**Adjusting the biaxial strain in the (010) plane to set the volume per atom of VWO4 (P2_1/c)**

For VWO4 (P2_1/c), we searched for the biaxial strain in the (010) plane yielding a volume per atom of 11.447 Å³ within 0.010 Å³, with each run calculated at the PET-OMat-S level in UPET 0.3.1. Runs can be carried out only at -1.6, -0.8, 0, +0.8 and +1.6 %, with no intermediate settings.

We began at 0 %, which yields 11.521 Å³. It is known that stretching a crystal usually gives it more volume. As the value reached so far is too high, the search moves to the side this points to, where −0.8 % gives 11.450 Å³. This agrees with the target of 11.447 Å³ within the tolerance, and the search therefore ends here.